**Matching a wanted effective hole mass within crystals that contain aluminium**

Out of 9 crystals that contain aluminium, we want the one with an effective hole mass of 0.57 mₑ, within 0.10 mₑ. Candidates are calculated in turn with r2SCAN, using VASP 6.6.1. Structure relaxation was done first, with PBEsol, and the values here build on those structures.

Here is the minimum direct gap of each candidate, as found in earlier calculations.

| candidate | structure | minimum direct gap (eV) |
|---|---|---|
| Al2HgS4 | spinel | 1.78 |
| Al2Ga3Sb3P2 | Imm2 | 0.70 |
| NbAlPb2O6 | Amm2 | 1.62 |
| AlGaO3 | Cm | 4.05 |
| LiAl4Ag3O8 | C2 | 1.88 |
| AlIn2AsP2 | I-4m2 | 1.42 |
| YScAlN3 | Imm2 | 1.54 |
| Al3GaSe6 | R3 | 1.39 |
| Al4GaIn3O12 | R3 | 3.38 |

In earlier results for crystals that contain aluminium, the effective hole mass was mostly larger where the minimum direct gap was larger. This tells us which candidate to try next.

First up is AlIn2AsP2, which gives 0.21 mₑ.

Too low. We move to a larger minimum direct gap and take NbAlPb2O6, with 1.62 eV, which gives 0.49 mₑ.

With 0.49 mₑ, NbAlPb2O6 is within range of 0.57 mₑ. That took two runs.